The target is a uniaxial stress of 2.301 GPa ± 0.300 GPa for Al4SbAsP2 (Cm). The strain along [010] under uniaxial stress is varied and each setting is evaluated with PET-OMAD-S in UPET 0.3.1. Calculations are available only at the following settings: -3, -1.5, +1.5 and +3 %.

The search starts at +1.5 %, giving 1.248 GPa. The current value is too low. Since more stretching needs more tensile stress, the next run uses +3 % and gives 2.488 GPa. As this is within tolerance of the target value, no further runs are needed.